To find the biaxial strain in the (111) plane at which Nb3Sn (Cu3Au type) has a volume per atom of 18.75 Å³, within 0.02 Å³, a series of PW91 calculations was run in SIESTA. Runs can be performed at -1.5, -1, -0.5 and 0 %, and at no settings in between.

The search begins at 0 %, with a result of 18.98 Å³. At this point the result is too high. It is known that stretching a crystal usually gives it more volume. This points the search toward −0.5 %, where the value is 18.86 Å³. According to a straight line through the previous two runs, the target lies at about −0.96 %. At −1 %, the setting closest to this, the calculation gives 18.75 Å³. The result lies within the tolerance, and the search is complete after three runs.